At which strain along [001] under uniaxial stress does the band gap of PbSe (rock salt) reach 0.62 eV, within 0.01 eV? We answer this with HSE06@PBE calculations in GPAW. Before these calculations, we relax the crystal structures with PBEsol. We can run the calculation only at 0, +1.5, +3 and +4.5 %.

A first calculation at 0 % returns 0.53 eV. With the first run at the outermost setting and its value too low, all remaining settings lie on a single side. The calculation therefore continues with +1.5 %, which yields 0.57 eV. The last two runs, joined by a straight line, point to roughly +3.4 %. We choose +3 %, the nearest available setting, and find 0.60 eV. Drawing a straight line through the last two results, we expect the target at about +4.0 %. The nearest setting we can use is +4.5 %, which yields 0.62 eV. This lies within the tolerance, and the search ends after four runs.